Search among crystals that contain boron for a specified density

Question: which of 14 crystals that contain boron has a density of 4.3 g/cm³, within 0.2 g/cm³? The density is calculated for one candidate at a time with PBE in VASP 6.6.1.

For guidance, the table gives the already known mean atomic mass of every candidate.

<table>
<tr><th>candidate</th><th>structure</th><th>mean atomic mass (u)</th></tr>
<tr><td>TiB2</td><td>P6_3/mmc</td><td>23.2</td></tr>
<tr><td>CrCdB3</td><td>P4mm</td><td>39.4</td></tr>
<tr><td>Ga3BAs4</td><td>P-43m</td><td>65.0</td></tr>
<tr><td>GaB</td><td>Fd-3m</td><td>40.3</td></tr>
<tr><td>BaB</td><td>P6_3/mmc</td><td>74.1</td></tr>
<tr><td>AlB3P4</td><td>I4/mmm</td><td>22.9</td></tr>
<tr><td>Cr3B4</td><td>F-43m</td><td>28.5</td></tr>
<tr><td>B3C</td><td>P6_3/mcm</td><td>11.1</td></tr>
<tr><td>SiB2</td><td>Pn-3m</td><td>16.6</td></tr>
<tr><td>BC</td><td>zinc blende</td><td>11.4</td></tr>
<tr><td>Ba3B2</td><td>Immm</td><td>86.7</td></tr>
<tr><td>RuB3</td><td>Fm-3m</td><td>33.4</td></tr>
<tr><td>ReB6</td><td>R-3m</td><td>35.9</td></tr>
<tr><td>TiB2</td><td>fluorite</td><td>23.2</td></tr>
</table>

Earlier results for crystals that contain boron show that those with a higher mean atomic mass mostly have a higher density. This guides the choice of candidates. Starting with TiB2 (fluorite) gives a density of 3.5 g/cm³. That is too low, so a crystal with a higher mean atomic mass is next: ReB6, with a mean atomic mass of 35.9 u. It gives 6.7 g/cm³. On a linear estimate, the target corresponds to a mean atomic mass of about 26.4 u. Running Cr3B4, the closest remaining candidate at 28.5 u, gives 4.3 g/cm³. This is the crystal the search was looking for, so it ends here.